# Pressure required for a target mean nearest-neighbour distance in NbRu (P4/mmm)

For NbRu (P4/mmm), the pressure is varied until the mean nearest-neighbour distance is within 0.002 Å of 2.731 Å. The runs use PBE in VASP. Results can be obtained for 0, 3, 6 and 12 GPa, and for no setting in between or beyond.

The search begins at 3 GPa, which gives 2.742 Å. So far the result is too high. It is known that pressure usually brings the atoms closer together. This points to 6 GPa as the next setting, and it gives 2.731 Å. This meets the target within the tolerance. The search ends after two runs.